So we have 17 indium vacancies to pick from. Target defect formation energy: 1.202 eV, tolerance 0.200 eV. Calculations are PET-OMat-S in UPET 0.3.1, one crystal at a time.

The table below shows the outward shift of the neighbours for each candidate. We have these from earlier calculations.

| candidate | crystal structure | defect | mean outward shift of neighbours (Å) |
|---|---|---|---|
| Sc3In | Cu3Au type | In vacancy, cell of 31 atoms | 0.017 |
| Al3Ga3In2N8 | Pm | In vacancy (site 1 of 2), cell of 31 atoms | 0.163 |
| In3SbP2 | P3m1 | In vacancy (next to 3 P and 1 Sb), +2% biaxial strain in the (0001) plane, cell of 23 atoms | -0.684 |
| GaInP2 | P3m1 | In vacancy, cell of 35 atoms | -0.277 |
| Na3In | I4/mmm | In vacancy, cell of 31 atoms | 0.074 |
| AlInCu2Se4 | P-3m1 | In vacancy, cell of 31 atoms | 0.019 |
| InBiO3 | R32 | In vacancy, cell of 29 atoms | 0.303 |
| In2SnTe | I-42d | In vacancy, cell of 31 atoms | -0.324 |
| MgIn2S4 | spinel | In vacancy, cell of 27 atoms | 0.170 |
| AlInCu2O4 | Pnnm | In vacancy, cell of 31 atoms | 0.087 |
| GaInAsN | R3m | In vacancy, cell of 27 atoms | 0.393 |
| Sc3In2N5 | R-3m | In vacancy, cell of 29 atoms | 0.112 |
| In3Ni2 | P-3m1 | In vacancy (11-fold site), cell of 29 atoms | -0.093 |
| AlGa3In2As6 | C2 | In vacancy (site 2 of 2), cell of 35 atoms | 0.145 |
| Sc2AlIn2N5 | C2/m | In vacancy, cell of 29 atoms | 0.108 |
| AlInHgSe2S2 | C2 | In vacancy, cell of 34 atoms | -0.394 |
| In2CuO4 | spinel | In vacancy, cell of 27 atoms | 0.204 |

Earlier results on indium vacancies tell us something. Outward shifts of the neighbours and defect formation energies mostly rise together there. A larger outward shift of the neighbours points to a higher defect formation energy. That guides the search. We start with the In vacancy in InBiO3. Its defect formation energy comes out at 4.769 eV. That's above the target. We go for a smaller outward shift of the neighbours: the In vacancy in In2SnTe, with -0.324 Å. Result: 1.256 eV. That matches 1.202 eV. This is the one. It took two runs.